Screening crystals of space group Amm2 for a chosen value of effective hole mass

I looked for a crystal among 10 crystals of space group Amm2 whose effective hole mass is 1.373 mₑ, allowing 0.060 mₑ either way, using PBE in VASP 6.6.1 on one candidate at a time.

Below is the minimum direct gap of each candidate, taken from earlier calculations.

| candidate | minimum direct gap (eV) |
|---|---|
| Sr2HfPbO6 | 1.1 |
| GePN3 | 1.1 |
| In5PS4Cl2 | 1.1 |
| KLuSn2O6 | 1.8 |
| Ga4Tl4TeSe6S | 0.6 |
| NaLaHf2Se6 | 0.9 |
| YTaPb2O6 | 3.2 |
| KZr2BiO6 | 3.9 |
| RbScHf2O6 | 3.6 |
| GeSnC14 | 1.9 |

For crystals of space group Amm2, earlier results suggest that the effective hole mass is mostly larger when the minimum direct gap is larger. I pick the next candidate with this in mind.

The first run, on KZr2BiO6, gives 1.851 mₑ.

To bring the value down I go to a smaller minimum direct gap: YTaPb2O6 at 3.2 eV gives 0.772 mₑ.

Drawing a straight line through the two most recent results, the target corresponds to a minimum direct gap of roughly 3.6 eV. Of the candidates left, RbScHf2O6 (3.6 eV) is nearest, and its result is 1.841 mₑ.

After three runs, I have not found a suitable crystal. The results and the search rule place the wanted minimum direct gap between 3.2 eV and 3.6 eV, and no remaining candidate lies there. RbScHf2O6 came closest, with 1.841 mₑ.